At what share of Al replaced by In does the lattice parameter c of Al2NiCu (P4/mmm) come to 5.9055 Å, within 0.0200 Å? I answered this with PBE calculations in VASP 6.6.1. In practice, runs were possible at the following settings and no others: 0, 25, 50, 75 and 100 %.

I started at 50 %, which gives 6.2091 Å. As the value is too high and the right direction is not yet known, the next run was at 75 %. It gives 6.3271 Å. Going the other way, to 25 %, gives 6.1335 Å. Since the last step did not go far enough, the next run was at 0 %, further on. The result is 5.9080 Å. As this falls within the tolerance, no further runs were needed.